Searching crystals of space group R-3 for a target Young's modulus

Question: which of 11 crystals of space group R-3 reaches a Young's modulus of 155.2 GPa, within 7.0 GPa? Candidates are taken one by one and calculated with PBEsol in VASP 6.6.1.

Earlier calculations give the following values of formation energy for the candidates.

| candidate | formation energy (eV/atom) |
|---|---|
| CaSnO3 | -2.3764 |
| LiBiH6 | 0.4413 |
| MgSnSe3 | -0.6549 |
| La2ZrPbO6 | -2.9754 |
| MgGeSe3 | -0.5158 |
| MgZrB2O6 | -2.8943 |
| MgSiS3 | -0.9031 |
| Li2TaAsO6 | -2.1858 |
| MgSiSe3 | -0.6395 |
| Na2WSnO6 | -2.0241 |
| LiBrF6 | -1.4798 |

Among crystals of space group R-3, a higher formation energy has mostly gone with a lower Young's modulus in earlier results. The search uses this to pick candidates.

The search begins with MgSiS3, whose Young's modulus is 114.9 GPa.

Too low, so a lower formation energy is wanted next. LiBrF6, with -1.4798 eV/atom, gives 10.4 GPa.

For LiBrF6 the value went the wrong way. This shows that formation energy is only a rough guide, and the search continues. Since the value lies below the target, we take MgZrB2O6, whose formation energy is lower at -2.8943 eV/atom. Its result is 196.9 GPa.

The linear estimate from the last two results is a formation energy of about -2.5780 eV/atom. The closest remaining candidate is CaSnO3 (-2.3764 eV/atom). It gives 151.0 GPa.

That matches the target 155.2 GPa within the tolerance, and the search ends after four runs.